### A search among crystals that contain scandium for a chosen density

The question was which of 13 crystals that contain scandium had a density of 4.07 g/cm³, within 0.10 g/cm³. The density was calculated for one candidate at a time with MACE-MPA-0 in MACE 0.3.16.

The following table lists the known mean atomic mass of each candidate.

```
candidate,structure,mean atomic mass (u)
Y2Sc2InN5,I4mm,45.26
Sc5In2N7,I4/mmm,39.46
ScBP2,Cm,29.43
Y2Sc2O,P4/mmm,56.74
ScNbC2,P4/mmm,40.47
YScAl2O6,Fm-3m,28.38
ScAl3Ga2N6,Cm,29.12
ScTaPt2,Amm2,154.02
CaYScO4,I4mm,33.99
BaSrScBiO6,R3,57.49
Sc2O3,Fdd2,27.58
ScAg,CsCl type,76.41
Y2ScGaN4,R-3m,43.56
```

The choice was guided by earlier results for crystals that contain scandium, in which a higher mean atomic mass mostly went with a higher density.

1. The first candidate was Y2ScGaN4, whose density came out as 5.74 g/cm³.
2. As the result lay above the target, Sc2O3 was taken next for its lower mean atomic mass of 27.58 u, and it gave 4.04 g/cm³.

This was the crystal that had been sought, and the search ended there.